## How thickness of a film with (11-20) faces controls the surface energy of VN (wurtzite)

Calculations in GPAW 26.7.0 with PBEsol are used here. They should find the thickness of a film with (11-20) faces at which VN (wurtzite) reaches a surface energy of 1.723 J/m², within 0.002 J/m². We may pick from 4.5, 5.9, 7.4 and 8.9 Å. No other setting can be run.

First try: 8.9 Å. This gives 1.759 J/m². Because the first run sat at the end of the range and came out too high, only one side can be searched. 7.4 Å is tried next. It yields 1.724 J/m². The result matches 1.723 J/m² within the tolerance. We stop here.